**Which value of the number of layers gives PbI2 (Cmce) the wanted ionisation energy**

Using LDA in Quantum ESPRESSO 7.5, we searched for the number of layers at which PbI2 (Cmce) has an ionisation energy of 6.435 eV, within 0.010 eV. All structures were first relaxed with rev-vdW-DF2. Only 1, 2, 3 and 4 layers are available as settings for the runs.

A first calculation at 1 layer yields 6.574 eV. An extreme setting was tried first. It gave a value that was too high, which left settings on one side only. The second run, with 2 layers, gave 6.440 eV. This is within the tolerance, and the search ends.